Which of 9 crystals that contain phosphorus has a density of 9.119 g/cm³, within 0.200 g/cm³? Candidates are calculated one by one, using rSCAN in VASP.

Known values of mean atomic mass for the candidates are as follows.

```
candidate  structure  mean atomic mass (u)
WMoSb2P2          Cm                  97.5
In4AsP3           Cm                  78.4
PtP2            Pa-3                  85.7
MgPbP2         I-42d                  73.4
LiPF4          P-43m                  19.0
Ga4As3P           Cm                  66.8
SiP2            Pa-3                  30.0
K2AgP           Cmcm                  54.3
GaIn2P3         P3m1                  65.4
```

For crystals that contain phosphorus, previous results indicate that the density is mostly higher where the mean atomic mass is higher. The choice of the next candidate follows this trend.

First candidate: K2AgP, giving a density of 3.212 g/cm³. Next comes WMoSb2P2, chosen for its higher mean atomic mass of 97.5 u because the last result was too low, and it yields 8.934 g/cm³. The result lies within tolerance of the target of 9.119 g/cm³, so the search closes with this crystal.